**The biaxial strain in the (100) plane at which Hf2TiVO8 (Cm) reaches the volume per atom I was after**

My question here is simple: what biaxial strain in the (100) plane brings the volume per atom of Hf2TiVO8 (Cm) to 12.90 Å³, give or take 0.03 Å³? To find out, I ran r2SCAN calculations in the unnamed code. Only the following settings could be computed: -2, -1, 0, +1 and +2 %.

I started at 0 % and got 13.05 Å³.

So far the value was too high. It is well established that stretching a crystal usually gives it more volume, so the next setting to try was -1 %, and it gave 12.90 Å³.

This is within the tolerance, so the search is over.